This section determines, by PBEsol calculations in VASP 6.6.1, the pressure for which the lattice parameter a of ScTaV2Re2 (Imm2) is 5.0215 Å, within 0.0050 Å. No settings other than 0, 4, 8 and 12 GPa are accessible to calculation.

At 0 GPa, the first run yields 5.0863 Å. At this stage the result was too high. It is known that pressure usually shortens the lattice parameters. Accordingly, the search moved to 8 GPa, where the calculated value was 5.0183 Å. This result lies within the tolerance, and the search ended.